## Lu2GaInSe6 (P-6m2): pressure required for a specified mean nearest-neighbour distance

The mean nearest-neighbour distance of Lu2GaInSe6 (P-6m2) depends on the pressure, and PBEsol runs in VASP are used to find where it reaches 2.62 Å, within 0.01 Å. Only the settings 0, 1.5, 3 and 6 GPa are supported for runs.

The initial run is made at 0 GPa and gives 2.64 Å. It is known that pressure usually brings the atoms closer together. As the value so far is too high, 1.5 GPa is the appropriate next setting. It yields 2.62 Å. That lies within the tolerance, which ends the search.